Finding the share of N replaced by C that gives AlN (wurtzite) the wanted distance to the site's neighbours

Here the target is a distance to the site's neighbours of 1.904 Å for AlN (wurtzite), within 0.001 Å, and the quantity we vary is the share of N replaced by C. Calculations are done with MACE-MPA-0+D3(BJ) in MACE. Keep in mind that calculations are available only at 0, 2.78, 4.17 and 6.25 %, so the answer has to be one of these settings.

At 2.78 %, the first calculation yields 1.897 Å. Too low. To learn which direction helps, we make a second run at 0 % and obtain 1.892 Å. Drawing a straight line through the last two results, we expect the target at about 6.7 %. The nearest setting we can use is 6.25 %, and it gives 1.905 Å. That is within the tolerance, which ends the search after three runs.